## Setting the formation energy of WMo3Te8 (Pm) by share of Te replaced by S

For WMo3Te8 (Pm), the share of Te replaced by S is varied until the formation energy lies within 0.01 eV/atom of -0.79 eV/atom. The formation energy at each setting is calculated with PBE+D3(BJ) in VASP 6.6.1. Runs are available only at 0, 12.5, 87.5 and 100 %.

A first calculation at 100 % yields -0.81 eV/atom.
A run at one limit of the range gave a value that is too low. The search can only move inward from there. Next comes 87.5 %, with a result of -0.75 eV/atom.
The available settings do not reach -0.79 eV/atom within the tolerance. It lies between the results for 87.5 % and 100 %, which are neighbours. 100 % is nearest, with -0.81 eV/atom. By linear interpolation, the target corresponds to about 96 %.